Selecting from films that contain silicon by density of states near the Fermi level

Calculations with LDA in CP2K 2026.2 are used to search 11 films that contain silicon. The target is a density of states near the Fermi level of 0.547 states/eV per atom, with a tolerance of 0.020 states/eV per atom. One candidate is calculated at a time. We begin with known results. Earlier calculations provide the mean nearest-neighbour distance of each candidate, as listed below.

| candidate | crystal structure | film | mean nearest-neighbour distance (Å) |
|---|---|---|---|
| Si2Sn(110) | I4_1/amd | 5.2 Å | 2.4209 |
| Si4C(100) | I-4m2 | 7.0 Å | 2.0343 |
| ZrNiSi2(010) | Pmn2_1 | 11.3 Å | 2.3954 |
| ZrCuSiAs(100) | P4/nmm | 5.5 Å | 2.4982 |
| Zr3Si2(100) | P4/mbm | 10.7 Å | 2.5934 |
| SiC(10-10) | NiAs type | 12.4 Å | 1.9766 |
| LaCoSi(100) | – | 8 Å, Si at the surface | 2.4295 |
| MoSiGe(100) | I4mm | 11.4 Å | 2.5700 |
| TiNiSi2(100) | Pmn2_1 | 7.6 Å | 2.3509 |
| Ni2SiGe(010) | P2_1/m | 8.4 Å | 2.2416 |
| VSi2(0001) | P6_222 | 6.3 Å | 2.4565 |

For films that contain silicon, earlier results indicate that the mean nearest-neighbour distance and the density of states near the Fermi level tend to rise together. This informs which candidate to try. The first candidate is TiNiSi2(100). Its density of states near the Fermi level comes out as 0.437 states/eV per atom. The value is too low. A larger mean nearest-neighbour distance is called for, so LaCoSi(100) comes next (2.4295 Å). The result is 0.610 states/eV per atom. The last two results define a straight line. It reaches the target at a mean nearest-neighbour distance of about 2.4009 Å. Among those left, ZrNiSi2(010) is closest, at 2.3954 Å, and gives 0.473 states/eV per atom. This is too low. The next candidate should have a larger mean nearest-neighbour distance. We take Si2Sn(110), with a mean nearest-neighbour distance of 2.4209 Å. It gives 0.555 states/eV per atom. This crystal meets the requirement, and the search ends.